**Screening crystals of space group I4mm by formation energy**

The task: among 12 crystals of space group I4mm, find one with a formation energy of -1.231 eV/atom, within 0.100 eV/atom. Each candidate is calculated in turn with PBEsol in VASP. Each candidate has a known mean nearest-neighbour distance. These values come from earlier calculations and are listed below.

```
candidate	mean nearest-neighbour distance (Å)
Ba2SrCaTi4O12	2.066
SmNiPtSi2	2.485
K4Li4SeS3	2.742
MnFeCo	2.414
Ba3HfTiO7	2.187
In2AgSn2	3.100
W4Mo3	2.642
TiTaNbSi3	2.522
Sr3TiSnO7	2.119
CaMnZnO4	1.896
ZrHf3Si4S4	2.573
CdSn4Te3S2	2.868
```

A rule from earlier results applies to crystals of space group I4mm. Those with a larger mean nearest-neighbour distance mostly have a higher formation energy. So the mean nearest-neighbour distance guides the choice.

The search begins with Ba3HfTiO7. It gives -3.281 eV/atom. This falls short. A larger mean nearest-neighbour distance should help, so K4Li4SeS3 is tried. Its mean nearest-neighbour distance is 2.742 Å, its result -1.244 eV/atom. The result matches -1.231 eV/atom within the tolerance. The search among the crystals stops here.